**Identifying a crystal with a given formation energy among crystals that contain hafnium**

To determine which of 10 crystals that contain hafnium has a formation energy of -1.3537 eV/atom (tolerance 0.1000 eV/atom), successive PBEsol calculations were performed in SIESTA, one candidate at a time.

For reference, the previously calculated mean nearest-neighbour distance of each candidate is given in the table.

```
candidate	structure	mean nearest-neighbour distance (Å)
Hf8Al2C3N3	P-3m1	2.34
HfSi2GeO8	P3m1	1.69
Hf2Si2GeSnN8	Pm	1.86
Ba2HfO4	I4/mmm	2.24
ScZr2HfCu4Si8	I4mm	2.53
Zr2HfO6	P-3m1	2.18
Hf2BC	R-3m	2.33
Zr3HfNbN5	Imm2	2.24
ZrHfIn2	Pmc2_1	2.85
HfNbAs4	Cm	2.64
```

Among crystals that contain hafnium, earlier results show that a larger mean nearest-neighbour distance generally goes with a higher formation energy. This trend guided the choice of candidates.

1. For the first candidate, Zr3HfNbN5, the calculation gave -2.0205 eV/atom.
2. The result lies below the target. The next candidate, Hf8Al2C3N3, has a larger mean nearest-neighbour distance (2.34 Å) and gave -1.3533 eV/atom.

As the value lies within the tolerance, this is the crystal sought, found after two runs.